### Searching crystals of space group Pnnm for a crystal with a target minimum direct gap

Goal: a minimum direct gap of 4.211 eV (tolerance 0.200 eV) among 8 crystals of space group Pnnm. Method: HSE06@PBE in GPAW, one candidate per run. Before these calculations, I relaxed all structures with PBEsol. The candidates and their known mean atomic mass are as follows.

| candidate | mean atomic mass (u) |
|---|---|
| InS | 73.4 |
| CaI2 | 98.0 |
| CaF2 | 26.0 |
| CaCl2 | 37.0 |
| SrCl2 | 52.8 |
| CaBr2 | 66.6 |
| Ca3In2As4 | 72.2 |
| CdCl2 | 61.1 |

Among crystals of space group Pnnm, earlier results indicate that a higher mean atomic mass usually comes with a smaller minimum direct gap. This tells me which candidate to try.

Starting candidate: SrCl2, result 6.731 eV. The result is above the target. Next came Ca3In2As4, with a higher mean atomic mass of 72.2 u, which gave 0.825 eV. The two latest results, joined by a straight line, point to a mean atomic mass of roughly 61.1 u. I chose CdCl2, whose mean atomic mass of 61.1 u is closest, and got 4.159 eV. This crystal is the one I was looking for.